I ask at which strain along [0001] under uniaxial stress the density of AlGa2InAs4 (R3m) reaches 4.95 g/cm³, within 0.01 g/cm³, and answer it with PBE+D4 calculations in CP2K 2026.2. I can only run calculations at the following settings: -3, -2, -1 and 0 %.

Beginning with −3 %, I get 5.03 g/cm³. Because stretching a crystal usually lowers its density, a value that is too high tells me which side to search. I choose −2 % and obtain 5.01 g/cm³. The direction was right but the step too short. At −1 %, further on, the result is 4.98 g/cm³. From the last two runs, a straight line points to about 0.0 %. At 0 %, the nearest available setting, the result is 4.95 g/cm³. This result lies close enough to 4.95 g/cm³, and the search ends after four runs.